**The pressure at which CdSnO2 (P4mm) attains a specified density**

At which pressure does the density of CdSnO2 (P4mm) reach 7.03 g/cm³, within 0.03 g/cm³? This is determined here through r2SCAN+rVV10 calculations in VASP 6.6.1. The runs were restricted to 0, 1.5, 3 and 4.5 GPa, and no other settings can be evaluated.

Starting at 4.5 GPa, the value obtained is 7.22 g/cm³. At this stage the result is too high. It is known that pressure raises the density. The search therefore moves to 3 GPa, where the value is 7.03 g/cm³. With this result inside the tolerance, the search stops.